The aim was to find the pressure at which the mean nearest-neighbour distance of HfMoN2 (P-6m2) came to 2.189 Å, within 0.002 Å. The runs used r2SCAN in GPAW. Only a fixed set of settings was available for the simulations: 0, 5, 10 and 15 GPa.

The first run, at 0 GPa, gave 2.200 Å. The value so far was too high. Since pressure usually brings the atoms closer together, the next run used 10 GPa, which gave 2.179 Å. Fitting a straight line to the last two runs gave an estimate of about 5.2 GPa. The closest available setting was 5 GPa, and it yielded 2.189 Å. This result fell within the tolerance, so no further runs were needed. In all, the search took three runs.